The task: among 11 sheets that contain oxygen, find a crystal with an electron affinity of 5.3 eV, within 0.2 eV. GPAW with PBEsol calculates one candidate after another. We know the mean nearest-neighbour distance of each candidate from earlier calculations, and the table shows these values.

```
candidate	mean nearest-neighbour distance (Å)
MoO2	2.0203
WMoO4	2.0193
Sn4S3O	2.3431
Sn3Se3S2O	2.4186
ZnTeO4	1.8936
CdPbO2	2.2190
In2Cd2O5	2.2244
ZrTe2O8	1.8289
SrO	2.4463
SnPbO2	2.2529
W3MoO8	2.0269
```

Earlier results for sheets that contain oxygen guide the search. In these crystals, the electron affinity is mostly smaller when the mean nearest-neighbour distance is larger. The search starts with CdPbO2, whose electron affinity comes out as 2.4 eV. The result lies below the target. We therefore turn to ZrTe2O8, whose mean nearest-neighbour distance of 1.8289 Å is smaller, and obtain 6.2 eV. A linear estimate gives a mean nearest-neighbour distance of about 1.9213 Å. ZnTeO4 comes nearest among the remaining candidates, with 1.8936 Å, and its result is 6.1 eV. The result lies above the target. We therefore turn to WMoO4, whose mean nearest-neighbour distance of 2.0193 Å is larger, and obtain 5.3 eV. So the search ends here, with the crystal it looks for.